Which strain along [0001] under uniaxial stress brings AlGaAsN (P3m1) to the wanted transverse strain?

We look for the strain along [0001] under uniaxial stress at which the transverse strain of AlGaAsN (P3m1) reaches -0.58 %, within 0.05 %, and answer this with PET-OMat-S calculations in UPET. We restrict the search to -1.5, -0.75, +0.75 and +1.5 %, since the setup allows runs at these settings only.

Our first run uses +0.75 % and returns -0.30 %.

The current value is too high, and a crystal that is stretched in one direction usually shrinks across it. The next run therefore uses +1.5 % and returns -0.58 %.

The result matches -0.58 % within the tolerance, and the search stops after two runs.